This search looks for the biaxial strain in the (0001) plane that brings the mean nearest-neighbour distance of GaN (wurtzite) to 1.9548 Å, to within 0.0006 Å, using Tersoff in LAMMPS. Because runs can only be performed at 0, +1.5, +3 and +4.5 %, the question comes down to choosing among these settings.

The first run, at 0 %, gives 1.9479 Å. It is known that stretching a crystal usually moves its atoms apart. Since the value found so far is too low, the search shifts accordingly to +1.5 %, where the result is 1.9515 Å. A straight line through the last two runs reaches the target at about +2.9 %. The nearest available setting is +3 %, which gives 1.9551 Å. The result sits close enough to the target to count as a hit, and the search finishes after three runs.